### Tuning the lattice parameter c of RbTe2Se6 (R-3m) by varying the pressure

Search over pressure for RbTe2Se6 (R-3m), target lattice parameter c 23.265 Å within 0.040 Å, using PET-MAD-S 1.6 in UPET. Settings other than 0, 1, 2 and 3 GPa cannot be run.

The first setting, 2 GPa, gives 23.358 Å. The value is too high. Since pressure usually shortens the lattice parameters, the next setting is 3 GPa, which gives 23.167 Å. Between 2 GPa and 3 GPa the result crosses the target of 23.265 Å, but both miss the tolerance, and there is no setting between them. Best result: 23.358 Å, for 2 GPa. A straight line between the two reaches the target near 2.5 GPa.